Here the question is which of 8 crystals that contain tantalum has a product of resistivity and mean free path of 14.3 ×10⁻¹⁶ Ω m², within 0.1 ×10⁻¹⁶ Ω m². To answer it, I calculate the product of resistivity and mean free path with PBE+D3(BJ) in GPAW 26.7.0, one crystal at a time.

The following table lists the volume per atom for every candidate, as known from earlier calculations.

| candidate | structure | volume per atom (Å³) |
|---|---|---|
| TaS2 | CdI2 type | 18.5 |
| TaSe2 | R-3m | 21.4 |
| TaTe2 | R3m | 25.4 |
| TaTe2 | R-3m | 25.6 |
| TaSe2 | R3m | 21.1 |
| TaS2 | R3m | 18.7 |
| TaSe2 | CdI2 type | 21.0 |
| TaS2 | R-3m | 19.0 |

For crystals that contain tantalum, earlier results suggest that the product of resistivity and mean free path is mostly larger where the volume per atom is larger. I let this guide the search.

The first candidate is TaS2 (CdI2 type). Its product of resistivity and mean free path comes out as 12.7 ×10⁻¹⁶ Ω m².

Too low, so the next candidate should have a larger volume per atom. I pick TaSe2 (CdI2 type), with 21.0 Å³, which gives 14.0 ×10⁻¹⁶ Ω m².

A linear estimate based on the last two results points to a volume per atom of about 21.6 Å³. With 21.4 Å³, TaSe2 (R-3m) is the closest candidate left. It gives 14.3 ×10⁻¹⁶ Ω m².

With this crystal I have found the one with 14.3 ×10⁻¹⁶ Ω m², after three runs in all.